Minimum direct gap across crystals of space group P1: locating a match

The search covers 11 crystals of space group P1. Goal: a minimum direct gap of 1.94 eV, within 0.10 eV. Each candidate is run separately with PBE in VASP. Known from earlier calculations, the formation energy values of the candidates are as follows.

```
candidate      formation energy (eV/atom)
HfTiSi2N4O2                       -1.7562
Mg2Zn2Si4P3N5                     -0.6674
Al3Ga5O12                         -2.1933
Zr3HfO8                           -3.4863
Al7Sb3As3P                        -0.3442
Sc2Al3CuO8                        -2.8462
GeSnSb4S8                         -0.2278
Al3Ga2CuO8                        -2.2109
TiSi2GeN4O2                       -1.3833
AlInSiGeO7                        -2.2325
Ga4In4As3P5                       -0.2869
```

In earlier results on crystals of space group P1, formation energies and minimum direct gaps mostly move in opposite directions: a higher formation energy, a smaller minimum direct gap. That guides the choice. The first candidate is Al7Sb3As3P. Its minimum direct gap comes out as 1.53 eV. Below target, so Mg2Zn2Si4P3N5 is chosen for its lower formation energy of -0.6674 eV/atom. It yields 1.92 eV. This is the crystal that was looked for.